# Search among crystals of three elements for a chosen refractive index at 589 nm

Among 11 crystals of three elements, which has a refractive index at 589 nm of 3.675, within 0.070? To find out, we calculated the refractive index at 589 nm of one candidate at a time with r2SCAN+rVV10 in VASP. Earlier calculations give the band gap of every candidate. These values are collected in the table below.

```
candidate,structure,band gap (eV)
GeSnO3,R-3,3.0
Al2PN,Amm2,0.6
KCdF3,cubic perovskite,3.7
CsCdF3,cubic perovskite,4.1
SiPb5O8,P-1,2.6
LaFeO3,P4mm,1.6
AgAuS2,C2/m,0.0
Lu3ScSb4,Pm-3m,0.0
SiC2N4,Pn-3m,4.8
Mn3MoO6,R-3,0.3
CdHgS2,P4/mmm,0.0
```

In earlier results for crystals of three elements, the band gap and the refractive index at 589 nm mostly move in opposite directions, so that a larger band gap goes with a lower refractive index at 589 nm. We use this to pick candidates.

The search begins with GeSnO3. Its refractive index at 589 nm is 2.199. Too low a value calls for a smaller band gap. The next candidate is Lu3ScSb4, at 0.0 eV, and it gives 3.673. That matches the target of 3.675, so this is the crystal sought, found after two runs.